# Identifying a crystal with a prescribed formation energy among crystals that contain titanium

The goal was to identify which of 10 crystals that contain titanium has a formation energy of -0.60 eV/atom to within 0.08 eV/atom. For this purpose, the formation energy was calculated with PBE in Quantum ESPRESSO 7.5, one candidate after another.

The table below gives the known mean atomic mass for every candidate.

```
candidate             mean atomic mass (u)
TiAl2Ni (Heusler)                    40.13
TiTaGe4 (F222)                       86.56
TiNiPt2Si4 (Pm)                      76.13
ZrTiGe2O8 (P-42m)                    34.36
TiAl8Co4NiPt2 (Imm2)                 59.27
HfTiSiGe (Pmmm)                      81.77
TiNbSi4 (Amm2)                       42.19
TiSnS4 (Imma)                        49.14
KLiTi4O8 (F-43m)                     26.11
Li2TiZnO4 (P-6m2)                    23.89
```

Since earlier results for crystals that contain titanium show that a higher formation energy is mostly found where the mean atomic mass is higher, the search was directed accordingly.

The initial calculation, for TiTaGe4, gives -0.31 eV/atom. This is above the target, so we turned to a crystal with a lower mean atomic mass, namely HfTiSiGe (81.77 u), which gives -0.43 eV/atom. A straight line through the last two results puts the target at a mean atomic mass of about 74.98 u. Of the candidates left, TiNiPt2Si4 comes nearest, with 76.13 u. It gives -0.55 eV/atom. With agreement within the tolerance, this crystal is the one sought, found after three runs.